Which of 12 crystals that contain barium has a band gap of 7.05 eV, within 0.10 eV? To answer this, RPBE calculations are run in GPAW on one candidate after another. Before these calculations, the structures were relaxed with a different method, PBEsol.

The known values of the mean atomic mass for the candidates are collected in the following table.

```
candidate           mean atomic mass (u)
BaCaZr2O6 (Pmm2)                    45.6
Ba2ScTaO6 (Pmm2)                    59.7
Ba3LaBi2 (Immm)                    161.5
BaSrFeBiO6 (F-43m)                  58.6
BaCaZr2O6 (Amm2)                    45.6
BaCa2F6 (P-3m1)                     36.8
Ba2TaAlO6 (P4/mmm)                  57.9
BaZr2SnO6 (Pmm2)                    53.4
BaSrTiSnO6 (F-43m)                  48.8
BaZr2PbO6 (Pmm2)                    62.3
BaZr2SnO6 (P4/mmm)                  53.4
Ba2ZrTiSe6 (P-3m1)                  88.8
```

Earlier results suggest a useful rule for crystals that contain barium: where the mean atomic mass is higher, the band gap is mostly smaller. The search followed this rule in choosing candidates.

For Ba2TaAlO6, the first candidate, the band gap is 0.91 eV. The value falls short of the target, and the search therefore moves to a lower mean atomic mass. For BaCa2F6, with a mean atomic mass of 36.8 u, the result is 7.05 eV. This crystal therefore meets the target of 7.05 eV, and no further candidates need to be examined.